Copper-doped crystals: locating a crystal with a prescribed substitution energy

From 16 copper-doped crystals, a crystal with a substitution energy of 12.021 eV, within 0.100 eV, was sought. Each candidate was calculated individually with r2SCAN in VASP. The distance to the site's neighbours of each candidate, known from earlier calculations, is listed below.

| candidate | crystal structure | defect | mean distance to neighbours (Å) |
|---|---|---|---|
| YAlNi | P-62m | Cu-doped, cell of 27 atoms | 2.85 |
| CsCo2As2 | I4/mmm | Cu-doped, cell of 25 atoms | 2.37 |
| Zn2CdS3 | P3m1 | Cu-doped, cell of 24 atoms | 2.28 |
| ZrHfO4 | I4_1/a | Cu-doped, cell of 24 atoms | 1.95 |
| ZnCdSiGeO6 | R3 | Cu-doped, cell of 40 atoms | 2.21 |
| BeCo | CsCl type | Cu-doped, cell of 32 atoms | 2.31 |
| MgHgTeSe | R3m | Cu-doped, cell of 28 atoms | 2.49 |
| MgMn | CsCl type | Cu-doped, cell of 32 atoms | 2.75 |
| PtSb2 | Pa-3 | Cu-doped, cell of 24 atoms | 2.68 |
| RuReB4 | P-6m2 | Cu-doped, cell of 24 atoms | 2.22 |
| CdAs2 | I4_122 | Cu-doped, cell of 24 atoms | 2.49 |
| TiCrP | P-62m | Cu-doped, cell of 27 atoms | 2.64 |
| Mg3ZnO4 | C2/m | Cu-doped, cell of 32 atoms | 2.13 |
| ZnF2 | rutile | Cu-doped, cell of 24 atoms | 2.04 |
| Pd | fcc | Cu-doped, cell of 27 atoms | 2.73 |
| ZnHgSeS | Pmm2 | Cu-doped, cell of 32 atoms | 2.36 |

The choice was guided by earlier results for copper-doped crystals, in which a larger distance to the site's neighbours mostly went with a lower substitution energy. A first calculation for Cu-doped MgMn yielded a substitution energy of −0.019 eV. The next candidate, Cu-doped ZrHfO4, was chosen for its smaller distance to the site's neighbours of 1.95 Å, because the previous value was too low. It gave 11.975 eV. This crystal met the requirement, and the search ended after two runs.